Target: a minimum direct gap of 1.27 eV ± 0.10 eV, sought among 10 crystals of space group Cm. Each candidate is a separate PBEsol calculation in Quantum ESPRESSO.

Known values of mean atomic mass for all candidates:

| candidate | mean atomic mass (u) |
|---|---|
| Al7BN8 | 19.5 |
| YAlO3 | 32.8 |
| AlB3P4 | 22.9 |
| Zn2MoSiO7 | 33.3 |
| Al4GaAsP4 | 37.6 |
| MgCdS2 | 50.2 |
| Al2Ga2GeO8 | 30.3 |
| Ga4Sb2AsP | 78.5 |
| YInN2 | 57.9 |
| Ta2NbPO10 | 46.1 |

For crystals of space group Cm, earlier results link a higher mean atomic mass to a smaller minimum direct gap in most cases, so candidates were chosen with this in mind.

The first candidate is Al7BN8, with a minimum direct gap of 4.04 eV.

Too high. Moving to a higher mean atomic mass, the search takes YInN2, at 57.9 u, which returns 1.33 eV.

This crystal is therefore the one sought, and the search ends here.